Which pressure gives KNbO3 (R3m) the minimum direct gap we want?

We want to know at which pressure the minimum direct gap of KNbO3 (R3m) comes to 4.721 eV, allowing 0.010 eV either way. HSE06@PBE calculations in GPAW will tell us. All calculations start from structures relaxed beforehand with PBEsol. You can only run the calculation at the following settings: 0, 2, 4 and 6 GPa.

The first run, at 0 GPa, gives 4.827 eV. With 2 GPa, the next run gives 4.716 eV. This is the only direction left, because the first run used the last setting at one end of the range and its value was too high.

That is close enough to the target of 4.721 eV, and we stop after two runs. By interpolation, the setting for exactly 4.721 eV is about 1.91 GPa.